### Which of the crystals of space group Imm2 reaches the wanted Debye temperature

Which of 12 crystals of space group Imm2 has a Debye temperature of 258.1 K, within 10.0 K? The candidates were calculated one at a time with MACE-MPA-0 in MACE 0.3.16 to answer this. Previous calculations supply the mean nearest-neighbour distance for all candidates, listed in the table that follows.

| candidate | mean nearest-neighbour distance (Å) |
|---|---|
| NbRhIr2O8 | 2.00 |
| Ga3In2Sb5 | 2.72 |
| AlGa4Sb3As2 | 2.55 |
| SiSn | 2.55 |
| VWN2 | 2.12 |
| Fe3CoB4 | 1.95 |
| ScGa2InO6 | 2.00 |
| Al3As2P | 2.41 |
| CsRbAl2As2O7 | 1.98 |
| CoNi2Ru2Si10 | 2.36 |
| Cr3MoN2 | 1.95 |
| TaNbP2 | 2.52 |

For crystals of space group Imm2, previous results indicate that the Debye temperature is mostly lower when the mean nearest-neighbour distance is larger, and the search made use of this.

1. For TaNbP2, the first candidate, the calculated Debye temperature is 489.0 K.
2. Since the result lies above the target, the next candidate has a larger mean nearest-neighbour distance. It is Ga3In2Sb5, at 2.72 Å, and it gives 211.4 K.
3. To raise the value, the search moves to a smaller mean nearest-neighbour distance and takes AlGa4Sb3As2 (2.55 Å), which gives 256.3 K.

This is the crystal the search was looking for, so no further candidates were examined.